## Tuning the volume per atom of Li2S (antifluorite) by pressure

I searched for the pressure that gave Li2S (antifluorite) a volume per atom of 12.92 Å³ within 0.10 Å³, calculating each setting with PBE in GPAW. I was limited to runs at 0, 3, 6 and 12 GPa, so no intermediate settings were tried.

The first run, at 0 GPa, gave 15.65 Å³. With the result too high, I used the fact that pressure lowers the volume per atom to pick the side of the next step. 3 GPa gave 14.68 Å³.

A linear estimate from the previous two points gave about 8.4 GPa. I ran the nearest available setting, 6 GPa, which gave 13.95 Å³. A straight line through the last two runs reached the target at about 10.2 GPa. The nearest available setting was 12 GPa, which gave 12.86 Å³. The result was within the tolerance, which ended the search after four runs.